Lattice parameter a of AlBAsN (P-6m2) as a function of share of As replaced by P

At which share of As replaced by P does AlBAsN (P-6m2) reach a lattice parameter a of 3.180 Å, within 0.005 Å? This is determined by calculations with PBE+D3(BJ) in the unnamed plane-wave code. Calculations are available only at 0, 25, 50, 75 and 100 %.

At 50 %, the first calculation yields 3.203 Å.

Too high. To find the direction, the next run is made at 75 %, giving 3.180 Å.

With 3.180 Å at 75 %, the target of 3.180 Å is met after two runs.